Our goal is to find, among 11 crystals that contain tellurium, a crystal with an effective electron mass of 3.98 mₑ, to within 0.04 mₑ. The effective electron mass is calculated with HSE06+D3 in VASP 6.6.1, one candidate at a time.

Here is the band gap for each candidate, known from earlier calculations:

```
candidate	structure	band gap (eV)
Bi4Sb2Te3Se4S2	P-1	1.28
InGeTe3	R-3	1.22
Bi2Te3	R3m	0.71
Bi6Te3Se4S2	P-1	1.54
InBiTe3	R3m	0.55
YSiTe3	P-31m	1.52
SiBiTe3	R-3	1.34
TeH27C17	P-1	2.75
La2Te2S	R-3m	1.70
TeH2C10O2F4	P-1	3.66
Te2C	Pnma	1.59
```

For crystals that contain tellurium, earlier results suggest that a larger band gap mostly goes with a larger effective electron mass. That tells us which candidate to try. Our first choice is InBiTe3, and we get 0.19 mₑ. This is below the target. The next crystal is TeH27C17, whose band gap of 2.75 eV is larger. It gives 3.97 mₑ. This result is close enough to 3.98 mₑ, which makes it the crystal we were after.